Search over pressure for a target volume per atom in Pr2CuS4 (I4/mmm)

We want to know the pressure at which Pr2CuS4 (I4/mmm) has a volume per atom of 19.719 Å³, to within 0.030 Å³. The runs below were done with PBEsol in VASP 6.6.1. Keep in mind that runs exist for 0, 1, 2 and 3 GPa only.

The search begins with a run at 0 GPa. The result is 20.139 Å³. The value so far is too high. Since pressure lowers the volume per atom, the next run moves to 2 GPa, which gives 19.704 Å³. With this result the target of 19.719 Å³ is met, and the search ends.